### Locating a specified volume per atom among crystals of space group Fmmm

The search covers 12 crystals of space group Fmmm. Target: a volume per atom of 17.13 Å³, tolerance 2.00 Å³. Each candidate is calculated separately with PBE in VASP 6.6.1. For guidance, the already known mean atomic mass of the candidates is tabulated below.

\begin{tabular}{lr}
\hline
candidate & mean atomic mass (u) \\
\hline
KCd2P2 & 65.2 \\
MgSi3N2 & 22.8 \\
Si4B & 24.6 \\
GeSn2 & 103.3 \\
MgZr2O3 & 42.5 \\
RbAs2 & 78.4 \\
Hf4C & 145.2 \\
SnTe & 123.2 \\
Al2Cu & 39.2 \\
Cs & 132.9 \\
Be2CdS & 40.6 \\
CsSi4Sb2 & 69.8 \\
\hline
\end{tabular}

Guide for crystals of space group Fmmm: a higher mean atomic mass mostly means a larger volume per atom, according to earlier results. The search starts with SnTe, which gives 33.33 Å³. The last value is too high. Moving to a lower mean atomic mass, the next candidate is GeSn2, with 103.3 u. It gives 25.12 Å³. A straight line through the last two results places the target at a mean atomic mass of about 83.9 u. Of the remaining candidates, RbAs2 is nearest, at 78.4 u, and gives 66.84 Å³. Contrary to expectation, the result for RbAs2 moved away from the target. This shows that the mean atomic mass does not account for everything. The search continues from here. Since the value exceeds the target, MgSi3N2 is chosen next for its lower mean atomic mass of 22.8 u. Result: 17.66 Å³. This is the crystal sought, and the search ends.